We look for the biaxial strain in its plane that brings the mean nearest-neighbour distance of TaS2 (single layer) to 2.4767 Å, with a tolerance of 0.0010 Å. Each run uses PBE in VASP. Only the settings -1.6, -0.8, 0, +0.8 and +1.6 % are available for runs.

The first run, at 0 %, gives 2.4826 Å. So far the result is too high. We know that stretching a crystal usually moves its atoms apart. This tells us which side to search, and the next run uses −0.8 %, which gives 2.4760 Å. That meets the target within the tolerance. The search ends here, after two runs. An interpolation between the runs puts exactly 2.4767 Å at about −0.715 %.